Screening films that contain titanium for a target work function

Out of 16 films that contain titanium, the goal is one with a work function of 3.83 eV, within 0.08 eV. Candidates are calculated one after another with PBEsol in VASP.

For each candidate, the mean nearest-neighbour distance is known from earlier work. The table lists them.

| candidate | crystal structure | film | mean nearest-neighbour distance (Å) |
|---|---|---|---|
| Ti2Ag2SiGe(100) | Pmn2_1 | 3.8 Å | 2.5737 |
| YTi2S4I(101) | P4/mmm | 12.4 Å | 2.3994 |
| ScTi2N3(010) | Immm | 4.3 Å | 2.0629 |
| HfTiN2(110) | P4/mmm | 6.6 Å | 2.1179 |
| Ti2O3(10-11) | R-3c | 8.3 Å | 1.9043 |
| TiNbMo2(010) | Imm2 | 6.6 Å | 2.6395 |
| Ti3In(0001) | P6_3/mmc | 4.7 Å | 2.6947 |
| Ti5MoN6(100) | C2/m | 4.5 Å | 2.0405 |
| Ti2Mo2CN3(100) | Imm2 | 4.3 Å | 2.0435 |
| Ti2CuAu(110) | P4mm | 9.0 Å | 2.5907 |
| HfTiAg(100) | I4mm | 6.1 Å | 2.7791 |
| TiAl5AgW2(010) | Fmm2 | 20.2 Å | 2.6189 |
| Ti2AlC(11-20) | P6_3/mmc | 4.6 Å | 2.2023 |
| TiTaAlSi(11-20) | – | 7 Å, Al at the surface | 2.5099 |
| TiN(001) | rock salt | 18.9 Å | 2.0661 |
| TiMoN2(11-20) | P-6m2 | 7.0 Å | 1.9804 |

What helps in picking candidates is that, for films that contain titanium, earlier results mostly pair a larger mean nearest-neighbour distance with a larger work function. Starting with Ti2CuAu(110), the result is 4.47 eV. We are above the target, so I chose YTi2S4I(101), which has a smaller mean nearest-neighbour distance (2.3994 Å). The calculation gives 4.79 eV. So YTi2S4I(101) didn't follow the trend. Its result is further off, and the mean nearest-neighbour distance is evidently not all that counts. To bring the value down, the next candidate needs a smaller mean nearest-neighbour distance. That is Ti5MoN6(100), with 2.0405 Å, which gives 3.38 eV. Fitting a straight line to the last two results gives a mean nearest-neighbour distance of about 2.1550 Å. The remaining candidate closest to that is HfTiN2(110) (2.1179 Å), and it comes out at 2.50 eV. The result for HfTiN2(110) moved away from the target. The mean nearest-neighbour distance is a guide here, not the whole story. To bring the value up, the next candidate needs a larger mean nearest-neighbour distance. That is Ti2AlC(11-20), with 2.2023 Å, which gives 3.78 eV. So this crystal is the one, found after five runs.